**Target surface energy among films that contain indium**

The question is which of 10 films that contain indium has a surface energy of 0.590 J/m², within 0.030 J/m². The surface energy is calculated for one candidate at a time with PET-MAD-S 1.6 in UPET. For reference, mean nearest-neighbour distance is listed below for all candidates, taken from calculations made earlier.

| candidate | crystal structure | film | mean nearest-neighbour distance (Å) |
|---|---|---|---|
| In2PN(11-20) | P3m1 | 7.8 Å | 2.202 |
| In2Se3(110) | Imm2 | 11.6 Å | 2.539 |
| AlInP2(110) | I-42d | 6.0 Å | 2.381 |
| AlIn6(001) | C2/m | 9.4 Å | 3.079 |
| AlGaInAs3(010) | Imm2 | 6.2 Å | 2.489 |
| Sc2GaInN4(010) | P2_1/m | 4.7 Å | 1.991 |
| Al2GaIn2Sb5(11-20) | R3m | 4.5 Å | 2.671 |
| InCuO2(11-20) | R-3m | 9.9 Å | 1.901 |
| AlGa3InAs5(010) | Imm2 | 6.1 Å | 2.472 |
| In2Au(111) | antifluorite | 3.9 Å | 2.789 |

The candidates were chosen with the help of a trend seen in earlier results for films that contain indium: where the mean nearest-neighbour distance is larger, the surface energy is mostly lower.

AlIn6(001) is calculated first, and its surface energy comes out as 0.405 J/m². The value lies below the target, and a candidate with a smaller mean nearest-neighbour distance is taken: In2Au(111) (2.789 Å), which gives 0.573 J/m². The search is complete at this point. The crystal sought is this one, found after two runs.